## Locating the biaxial strain in the (001) plane at which VCrNi8 (P4/m) attains a prescribed density of states near the Fermi level

This section follows a search for the biaxial strain in the (001) plane that gives VCrNi8 (P4/m) a density of states near the Fermi level of 0.60 states/eV per atom, within 0.01 states/eV per atom, the density of states near the Fermi level being calculated with HSE06 in the unnamed code. The search is confined to the settings -2.4, -1.2, 0, +1.2 and +2.4 %, since these are the only ones at which a run can be made.

The search opens with a run at +2.4 %, which gives 0.49 states/eV per atom. Since the first run used a boundary setting and fell short of the target, there was no choice about the direction in which to proceed. The following run, with 0 %, gave 0.57 states/eV per atom. On a linear estimate based on the last two runs the target lies at roughly −0.9 %. Of the settings available, −1.2 % comes closest, and there the result is 0.60 states/eV per atom. The value is within the tolerance, so the search stops at this point.

Taken together, the runs form the sequence set out in the following table.

```
strain (%)  DOS within 0.2 eV of the Fermi level (states/eV per atom)
2.4                                                              0.49
0                                                                0.57
−1.2                                                             0.60
```